Control of band gap in BP (wurtzite) by thickness of a film with (10-10) faces

Using PBE+D3(BJ) in GPAW, runs at several settings of the thickness of a film with (10-10) faces are made until the band gap of BP (wurtzite) lies within 0.010 eV of 0.459 eV. Structural relaxation was done separately, with PBEsol, before these calculations. The available settings are limited to 8.3, 11, 13.8 and 16.5 Å.

We start at 8.3 Å, which gives 0.678 eV. Settings on only one side remain after the first run, at an extreme setting, returned a value that is too high. Running 11 Å next gives 0.529 eV. The target is not yet reached in this direction. At 13.8 Å, further on, the value is 0.464 eV. This run is within the tolerance, and the search concludes after three runs.